This search looks for the pressure at which the lattice parameter c of CdP2 (Pna2_1) equals 5.1521 Å within 0.0050 Å. Each run is a MACE-MPA-0 calculation in MACE. Calculations can be run at 0, 1, 2, 3 and 4 GPa, but not at values in between or beyond these.

I start at 4 GPa, which gives 5.0538 Å. At this point the result was too low. It is known that pressure usually shortens the lattice parameters, so the next run used 3 GPa and gave 5.0774 Å. A straight line through the last two runs reaches the target at about −0.2 GPa. The nearest available setting is 0 GPa, which gives 5.1540 Å. The search is complete after three runs, as the result falls within the tolerance.